# Which of the crystals of space group C2/m has the wanted heat capacity at 300 K

The task: find, among 12 crystals of space group C2/m, a crystal whose heat capacity at 300 K equals 19.16 J/(K·mol of atoms) to within 0.30 J/(K·mol of atoms). PET-OMAD-S calculations in UPET 0.3.1 handle one candidate at a time.

The table below lists the volume per atom for each candidate, taken from earlier calculations.

```
candidate   volume per atom (Å³)
InCu3Rh2O6                  12.2
Y2Si2O7                     13.0
TaAs2                       17.7
AlIn2Cu3O6                  12.3
BaSrCd4As4                  25.9
TaP2                        15.6
In2Si2O7                    12.1
SrCaMg4Sb4                  28.6
TaSb2                       22.1
BaSr3Li4P4                  22.4
Ba3SrLi4P4                  24.0
Al2InCu3O6                  11.1
```

We let earlier results guide the choice: for crystals of space group C2/m, the heat capacity at 300 K is mostly higher where the volume per atom is larger. We start with TaAs2, which gives 23.61 J/(K·mol of atoms). That is too high, so we take a crystal with a smaller volume per atom: Al2InCu3O6, with 11.1 Å³. It gives 18.86 J/(K·mol of atoms). The search ends with Al2InCu3O6, which gives 18.86 J/(K·mol of atoms) and meets the target of 19.16 J/(K·mol of atoms).